## Controlling the band gap of SiC (wurtzite) with the shear strain between [1-100] and [11-20]

To find the shear strain between [1-100] and [11-20] at which SiC (wurtzite) has a band gap of 3.19 eV (within 0.01 eV), I ran HSE06 calculations in PySCF. The crystal structures were relaxed with r2SCAN beforehand, and these calculations use those geometries. Runs are restricted to the following settings: 0, +1.5, +3 and +4.5 %.

The first run, at 0 %, gives 3.30 eV. The first result, taken at the outermost setting, exceeded the target. The search can only move one way from there, so +3 % followed, giving 3.16 eV.

The results at 0 % and +3 % fall on either side of the target, so +1.5 % was chosen between them. It gives 3.23 eV. The target of 3.19 eV lies between the results for the neighbouring settings +1.5 % and +3 %, but neither is within the tolerance. The closer one is +3 %, at 3.16 eV. A straight line between the two results reaches the target at about +2.4 %.